Which of 10 crystals that contain gallium has a volume per atom of 28.3 Å³, within 0.6 Å³? The volume per atom is calculated for one candidate at a time with PBE in the unnamed code. The table lists the known mean atomic mass of every candidate.

```
candidate     structure  mean atomic mass (u)
Ga2S3               R-3                    47
Mn6GaAuC2        P4/mmm                    62
AlGa2In3N6         C2/m                    50
Al3Ga2InN6           P1                    35
Ga3InP4           P-43m                    56
Ga3InO6              Cm                    42
GaCuSe2            P3m1                    73
ScGa2InN4            Pm                    44
Sr3CaLiGaAs4         Cm                    68
AlGa3Sb3As         Amm2                    85
```

Among crystals that contain gallium, a higher mean atomic mass has mostly gone with a larger volume per atom in earlier results, and the search uses this.

1. The search starts with ScGa2InN4, which yields 13.4 Å³.
2. The last result is below the target, so GaCuSe2 follows, whose mean atomic mass of 73 u is higher. It yields 23.0 Å³.
3. To raise the value, the next choice has a higher mean atomic mass: AlGa3Sb3As, with 85 u, giving 28.5 Å³.

This is the crystal the search was looking for. It took three runs.